The question is at which share of Ni replaced by Pd the lattice parameter a of NiSi2 (fluorite) reaches 5.3807 Å, within 0.0200 Å. I answer it with PBEsol calculations in the unnamed code. The protocol allows runs at 0, 25, 75 and 100 % and at no other settings.

My first calculation is at 25 %, with a result of 5.4906 Å.
The result exceeds the target. To see which way to move, I make a second run at 0 %, which gives 5.3933 Å.
The target of 5.3807 Å is reached at 0 %, with 5.3933 Å. This concludes the search after two runs.